The question was which of 15 crystals that contain strontium would give a formation energy of −0.61 eV/atom, with a tolerance of 0.10 eV/atom. Candidates were calculated one after the other with PBEsol in Quantum ESPRESSO 7.5.

Before the search began, we collected the volume per atom of each candidate from earlier calculations, as shown in the table.

| candidate | volume per atom (Å³) |
|---|---|
| SrAgCO3F (P-6m2) | 14.796 |
| SrMoO3 (I4/mcm) | 12.305 |
| SrCd2P2 (P-3m1) | 23.163 |
| Sr2TaAlO6 (Fm-3m) | 11.739 |
| Sr2SO (P4/mmm) | 22.298 |
| BaSrHf2O6 (Pmm2) | 14.123 |
| BaSrTaAlO6 (F-43m) | 12.181 |
| SrTi3O6 (R32) | 11.137 |
| NaSr2AuO4 (P4/mmm) | 14.551 |
| SrZr3O6 (P4/mmm) | 13.698 |
| Sr2ZrHfO6 (Amm2) | 14.014 |
| SrCd2Ge2 (I4/mmm) | 23.154 |
| BaSrSi (half-Heusler) | 38.391 |
| SrNbO3 (cubic perovskite) | 12.982 |
| Sr2TiTaO6 (Fm-3m) | 12.415 |

Previous results for crystals that contain strontium pointed to a higher formation energy in those with a larger volume per atom, and this served as the guide for the search.

First, SrNbO3 was calculated, giving a formation energy of −2.95 eV/atom. Since the value was too low, the next candidate had a larger volume per atom. This was SrCd2P2, with a volume per atom of 23.163 Å³, and it gave −0.63 eV/atom. This was the crystal in question, found after two runs.